We want to find, among 9 crystals of two elements, one whose density is 2.50 g/cm³ to within 0.40 g/cm³. Each candidate is calculated in turn with r2SCAN in VASP. We already have the mean atomic mass for all candidates, and it is listed here.

```
candidate  structure  mean atomic mass (u)
TaCo2       P6_3/mmc                   100
Au3Sn           Imm2                   177
PdSi            Pnma                    67
Si7C           P-4m2                    26
SiC             C2/m                    20
InTe          I4/mcm                   121
NaBr        P6_3/mmc                    51
Na2O           Pn-3m                    21
TiNb         WC type                    70
```

The choice is guided by a pattern seen in earlier results for crystals of two elements: a higher mean atomic mass mostly comes with a higher density.

For Na2O, the first candidate, the calculation yields 1.66 g/cm³. Below target. The next choice is NaBr, with a higher mean atomic mass of 51 u. Its result is 2.69 g/cm³. This crystal meets the tolerance, and the search closes after two runs.